# Which of the crystals that contain selenium has the density I am after

Question for this entry: which of the 9 crystals that contain selenium reaches a density of 5.452 g/cm³ (within 0.100 g/cm³)? Each candidate gets its own revPBE+D3(BJ) calculation in GPAW.

The table below gives the mean atomic mass of each candidate, which I already had.

```
candidate,structure,mean atomic mass (u)
SnSe2,CdI2 type,92
Hg2SeS,P-4m2,128
Al4Se3S,P3m1,47
Ga2TeSe,R3m,87
GaInSe2,R3m,86
SnSe2,Pa-3,92
In4SeS3,P3m1,79
In2SeS,P-6m2,85
Al2SeS,P-6m2,41
```

Among crystals that contain selenium, a higher mean atomic mass has mostly gone with a higher density in earlier results, so I let that guide the choice. The first candidate is Al2SeS, and its density comes out as 3.081 g/cm³. Below target. Next candidate: In2SeS, mean atomic mass 85 u, which is higher. It gives 5.247 g/cm³. The linear estimate from the last two results is a mean atomic mass of about 89 u. The closest remaining candidate is Ga2TeSe, at 87 u, which gives 5.441 g/cm³. That matches 5.452 g/cm³ within tolerance, so I have my crystal.